Among 11 crystals of space group Cmce, we seek one whose density is 2.6 g/cm³ within 0.5 g/cm³, calculating candidates one by one with PBE in the unnamed code.

The table gives the known mean atomic mass of every candidate.

```
candidate	mean atomic mass (u)
Ga	70
N	14
Si	28
Mg	24
Hf	178
Sc	45
H	1
Ge	73
Sb	122
C	12
Hf4N	146
```

Earlier results show a trend among crystals of space group Cmce: the mean atomic mass and the density mostly rise together, so a higher mean atomic mass points to a higher density. The candidates are chosen accordingly.

Calculation starts with N, whose density comes out at 0.8 g/cm³. The next candidate, Sc, has a higher mean atomic mass of 45 u, chosen because the last result was too low. Its result is 2.9 g/cm³. This is the crystal that matches 2.6 g/cm³, found after two runs.